Question: which of the 11 films with (110) faces has an ionisation energy of 6.6 eV, within 0.1 eV? I calculate the ionisation energy with PBE in GPAW 26.7.0, one candidate at a time.

Table of band gap for the candidates, taken from earlier calculations:

| candidate | crystal structure | film | band gap (eV) |
|---|---|---|---|
| TiO2(110) | I4_1/amd | 6.7 Å | 2.202 |
| In2AsP(110) | I-42d | 17.2 Å | 0.585 |
| ZnSe(110) | zinc blende | 10.0 Å | 1.727 |
| CdS(110) | zinc blende | 6.3 Å | 1.738 |
| AlBAs2(110) | C2/m | 3.5 Å | 0.278 |
| HfSiTe4(110) | Cmc2_1 | 3.8 Å | 1.414 |
| NaLiSiH6(110) | F-43m | 7.5 Å | 1.677 |
| SiSe2(110) | I-42d | 10.0 Å | 1.941 |
| MgHf2IN3(110) | P4/mmm | 4.5 Å | 1.261 |
| Lu2Si2O7(110) | C2/m | 16.0 Å | 4.054 |
| SrCa2BiP(110) | P4/mmm | 6.1 Å | 0.567 |

My choice follows earlier results for films with (110) faces, in which a larger band gap mostly came with a higher ionisation energy.

The first crystal I calculate is In2AsP(110), with an ionisation energy of 5.0 eV. That is below the target. I move to a larger band gap and take TiO2(110) (2.202 eV), which gives 6.5 eV. This is the crystal I was looking for, and the search ends after two runs.